We want to know at which shear strain between [0001] and [11-20] the Sommerfeld coefficient of V2O3 (R-3c) reaches 15.451 mJ/(K²·mol of atoms), within 0.020 mJ/(K²·mol of atoms). We answer this with PBEsol+DMFT calculations in w2dynamics 1.1.5 on the bands of Quantum ESPRESSO 7.5. All calculations start from structures previously relaxed with r2SCAN. The calculations assume a paramagnet at 600 K. Runs are available at 0, +1.12, +2.25 and +3.38 % and at no other settings.

A first calculation at +1.12 % returns 15.673 mJ/(K²·mol of atoms). This is too high. With a single run we cannot tell which direction to move, so a second run is made at 0 %. It gives 15.855 mJ/(K²·mol of atoms). At +2.25 %, the available setting closest to the linear estimate of +2.5 % from the last two runs, the result is 15.533 mJ/(K²·mol of atoms). The last step did not go far enough, although its direction was right. A run further along, at +3.38 %, yields 15.461 mJ/(K²·mol of atoms). This is within the tolerance, so the search is complete.